The task is to find the pressure that gives Ba2LaTaO6 (Pmm2) a volume per atom of 18.11 Å³ within 0.10 Å³. Each run is a PET-OMat-S calculation in UPET. We can run the calculations at 0, 2, 4 and 8 GPa and at no other setting.

The first run, at 4 GPa, gives 17.64 Å³.

So far the value is too low. The next setting follows from the fact that pressure lowers the volume per atom, which points to 2 GPa. Its result is 18.14 Å³. This is close enough to 18.11 Å³, and the search ends after two runs.